The aim was to find the pressure that brings the volume per atom of BP (wurtzite) to 11.227 Å³, within 0.030 Å³. The calculations used PBEsol in the unnamed code. No setting other than 0, 2.5, 5, 7.5 and 10 GPa is accessible to the calculations.

The initial run at 0 GPa resulted in 11.543 Å³. So far the result is too high. It is known that pressure lowers the volume per atom. The search therefore moves to 5 GPa. There the value is 11.225 Å³.

This meets the tolerance. In total, the search required two runs. Interpolating between the runs, exactly 11.227 Å³ would be reached at about 4.97 GPa.